For 11 crystals of three elements, the task is to find one whose minimum direct gap equals 8.64 eV within 0.10 eV, by calculating the minimum direct gap of single candidates in the unnamed code with r2SCAN+D4. All structures were relaxed beforehand with r2SCAN, and these geometries were kept for the present calculations. Known values of the mean atomic mass for all candidates are given in the following table.

```
candidate,mean atomic mass (u)
In5As4P (Cm),90
BiBrO (Pnma),102
AlIn5As6 (Cm),88
K2SiF6 (Fm-3m),24
GaInS3 (C2/m),56
GaInO3 (C2/m),47
AlAgO2 (R-3m),42
CaMg3Se4 (Cm),54
MgZn4O5 (C2/m),37
Cd3SeS2 (P-3m1),80
Al4GaAs5 (Cm),55
```

Among crystals of three elements, a higher mean atomic mass has mostly been found together with a smaller minimum direct gap in earlier results, and the search is guided accordingly.

BiBrO was calculated first and yielded 3.31 eV. As the last result is too low, GaInO3, with a lower mean atomic mass (47 u), was calculated next and gave 2.17 eV. The value obtained for GaInO3 runs counter to the rule of thumb, indicating that the mean atomic mass is not all that matters. The search is therefore continued. To bring the value up, the next pick had a lower mean atomic mass. It was K2SiF6, whose mean atomic mass was 24 u, and the result was 8.60 eV. This crystal reproduces 8.64 eV within the tolerance and is therefore the one that was looked for.